The aim here is to find which of 11 crystals that contain zinc has a longitudinal speed of sound of 4.80 km/s within 0.07 km/s, calculating the longitudinal speed of sound with CHGNet 0.3.0 in the chgnet package for one candidate at a time.

The mean atomic mass, already known for each candidate, is listed in the following table.

| candidate | mean atomic mass (u) |
|---|---|
| ZnS (rock salt) | 49 |
| MgZnTe2O8 (P2) | 39 |
| Mn4ZnO8 (C2/m) | 32 |
| ZnSiP2 (I-42d) | 39 |
| MgZnCd2O4 (R3m) | 47 |
| Zn2SeS (P-4m2) | 60 |
| ZnF2 (Pbcn) | 34 |
| ZnCdO2 (Cm) | 52 |
| ZnSiN2 (P3m1) | 30 |
| ZnPt3 (Cu3Au type) | 163 |
| LiZnAs (half-Heusler) | 49 |

For crystals that contain zinc, previous results indicate that the longitudinal speed of sound is mostly lower when the mean atomic mass is higher, and the search made use of this. The first calculation, for MgZnTe2O8, gives a longitudinal speed of sound of 5.43 km/s. The value is too high, which points to a crystal with a higher mean atomic mass, and Zn2SeS, whose mean atomic mass is 60 u, yields 3.74 km/s. A straight line through the last two results puts the target at a mean atomic mass of about 47 u. Of the candidates left, MgZnCd2O4 comes nearest, at 47 u, and it gives 4.89 km/s. Being too high, the result leads to ZnS, a candidate with a higher mean atomic mass of 49 u. Its calculation gives 5.14 km/s. The value for ZnS runs counter to the rule of thumb and moves away from the target, so the mean atomic mass alone does not settle the matter, and the search continues. To bring the value down, the search moves to a higher mean atomic mass and takes ZnCdO2 (52 u), which gives 4.76 km/s. This is the crystal the search was looking for, so no further candidates were examined.